Search over strain along [0001] under uniaxial stress for a wanted density of ZnSiO3 (R32)

Calculations with SevenNet-0 in SevenNet were used to find the strain along [0001] under uniaxial stress at which ZnSiO3 (R32) has a density of 5.09 g/cm³, within 0.01 g/cm³. Runs can only be carried out at the following settings: 0, +1.2, +2.4 and +3.6 %.

A value of 5.13 g/cm³ was obtained from the first run, at 0 %.

So far the value is too high. The next setting, +2.4 %, was picked on the side indicated by the fact that stretching a crystal usually lowers its density, and it gave 5.06 g/cm³.

A straight line through the last two results gives about +1.4 % for the target. The nearest available setting is +1.2 %, which gave 5.09 g/cm³.

The tolerance is met by this value, so the search was concluded.

Below, each of the runs is listed in the order in which it was done.

```
strain (%),density (g/cm³)
0,5.13
2.4,5.06
1.2,5.09
```